Search over thickness of a film with (110) faces for HfSiO4 (I4_1/amd). Goal: electron affinity = 3.69 eV within 0.03 eV. Runs: LDA, SIESTA. Input structures: relaxed with PBEsol. Runs are available only at 4.6, 7, 9.3 and 11.6 Å.

Initial setting 7 Å, result 3.94 eV. Too high. One run does not show the direction, so a second run at 9.3 Å: 3.78 eV. Right direction, not far enough. Next at 11.6 Å: 3.69 eV. That meets the tolerance. No further runs needed.